**HfSi (Pnma): finding the thickness of a film with (100) faces that gives the wanted work function**

At which thickness of a film with (100) faces does the work function of HfSi (Pnma) come to 2.839 eV, within 0.009 eV? We run PBEsol calculations in VASP 6.6.1 to find out. At present the workflow accepts just the settings 3.4, 6.8, 10.2 and 13.6 Å.

At 3.4 Å, the first calculation yields 3.255 eV. At the outermost setting the first run gives a value that is too high. The remaining candidates all lie on one side, and the next run, with 6.8 Å, gives 2.938 eV.

Still short of the target, we push further to 10.2 Å, which gives 2.865 eV. The direction is right and the step too small. We go on to 13.6 Å and get 2.842 eV. This is within the tolerance, so the search ends.